Find the biaxial strain in the (0001) plane for which the in-plane stress of Al3GaO6 (R-3) equals 5.64 GPa, within 1.00 GPa. The calculations use PET-MAD-S 1.6 and run in UPET. Calculations are available only at -2, -1, +1 and +2 %.

The first setting is +2 %. The value there is 10.21 GPa. The value so far is too high. We know that more stretching needs more tensile stress. So the next setting is +1 %, on the side this points to. It gives 5.27 GPa. The result lies within the tolerance. We are done after two runs. If we interpolate between the runs, the value 5.64 GPa lies at about +1.07 %.